Searching crystals of space group P-4m2 for a given Young's modulus

Which of 11 crystals of space group P-4m2 has a Young's modulus of 159.2 GPa, within 5.0 GPa? The Young's modulus was calculated for one candidate at a time with LDA in CP2K 2026.2. The following table lists the volume per atom of each candidate, taken from earlier calculations.

```
candidate,volume per atom (Å³)
Al2GaInSb4,29.48
GaAlAs2,22.27
Cd2TeS,28.70
InAlSb2,30.90
Al2AsP,21.13
GaAlN2,10.69
Si2GeC,14.53
GaAlP2,19.87
In2PN,19.67
Cd2TeSe,30.45
CdSnAs2,27.19
```

In earlier results for crystals of space group P-4m2, crystals with a larger volume per atom have mostly shown a lower Young's modulus. This observation is used to choose among the candidates.

For InAlSb2, the first candidate, the calculated Young's modulus is 68.9 GPa. As the result falls short of the target, the search moves to a smaller volume per atom. The next candidate, Al2AsP (21.13 Å³), yields 116.1 GPa. The last two results define a straight line. It reaches the target at a volume per atom of about 12.21 Å³. Among those left, GaAlN2 is closest, at 10.69 Å³, and gives 295.7 GPa. Linear estimate from the last two results: a volume per atom of about 18.62 Å³. The closest remaining candidate is In2PN, at 19.67 Å³. It gives 99.5 GPa. Linear estimate from the last two points: target at a volume per atom of about 16.94 Å³. Closest remaining candidate: Si2GeC, at 14.53 Å³. Result: 160.7 GPa. This crystal meets the target within the tolerance and is the one sought.